Objective: the pressure at which Au3Sn (P-6m2) has a lattice parameter a of 2.953 Å, to within 0.004 Å. Method: AM05 as implemented in SIESTA 5.4.2. Calculations are available only at the following settings: 0, 2.5, 5, 7.5 and 10 GPa.

Starting at 0 GPa, the calculation returns 3.028 Å.

The result so far is too high. Given that pressure usually shortens the lattice parameters, 2.5 GPa is chosen next and yields 3.006 Å.

A straight line through the last two runs reaches the target at about 8.5 GPa. The nearest available setting, 7.5 GPa, gives 2.971 Å.

A linear fit to the two most recent results places the target near 10.1 GPa. At 10 GPa, the nearest setting available, the result is 2.955 Å.

The target of 2.953 Å is thus reached within tolerance after four runs.